# Adjusting the pressure to set the volume per atom of RbPbI2Br (P4/mmm)

Using PET-OMat-S in UPET, we look for the pressure at which the volume per atom of RbPbI2Br (P4/mmm) equals 42.75 Å³ to within 0.30 Å³. Keep in mind that calculations can be run only at 0, 1, 2 and 3 GPa, so the answer has to be one of these settings.

Our starting point is 2 GPa, which gives 44.19 Å³. The result so far is too high, and pressure lowers the volume per atom. On that basis the search continues with 3 GPa, which returns 42.58 Å³. The result lies within the tolerance, which completes the search after two runs.